# Pressure needed for a given minimum direct gap in GaInO3 (P6_3/mmc)

Calculations with PBEsol, run in FLEUR, were used to find the pressure that brings the minimum direct gap of GaInO3 (P6_3/mmc) to 1.812 eV, allowing a deviation of 0.010 eV. For this question the available runs cover 0, 1.5, 3 and 6 GPa only.

A first calculation at 0 GPa returns 1.747 eV.

The opening run sat at the end of the available range and fell short of the target. Only one direction is left to try, so 3 GPa follows, with a result of 1.873 eV.

By a linear estimate from the last two runs, the target should lie near 1.5 GPa. Using the closest available setting, 1.5 GPa, gives 1.811 eV.

The value is close enough to the target of 1.812 eV, which ends the search after three runs.